Calculations with PBEsol (VASP) are used to find the strain along [001] under uniaxial stress that brings the density of Nb2CN (Pmmn) to 8.081 g/cm³, within 0.007 g/cm³. Calculations are available only at the following settings: -2, -1, 0, +1 and +2 %.

The search starts at 0 %, giving 8.157 g/cm³. It is known that stretching a crystal usually lowers its density. As the value so far is too high, the search moves to +1 %, which gives 8.121 g/cm³. The linear estimate is +2.1 %. The nearest setting, +2 %, is calculated next and gives 8.085 g/cm³. As this is within tolerance of the target value, no further runs are needed.